This section finds the strain along [110] under uniaxial stress that gives Cu2ZnSnS4 (I-42m) a volume per atom of 20.118 Å³, within 0.010 Å³. All runs used HSE06 as implemented in VASP. Only 0, +0.75, +1.5 and +2.25 % are available as settings for the runs.

We started at +0.75 %. This gives 20.163 Å³. The current result is too high. Because stretching a crystal usually gives it more volume, the search moved to 0 %, which gave 20.094 Å³. Neither 0 % nor +0.75 % gives a result within the tolerance, although the two settings are neighbours and the target of 20.118 Å³ lies between their results. The best result is 20.094 Å³, for 0 %. A straight line through both results reaches the target at roughly +0.26 %.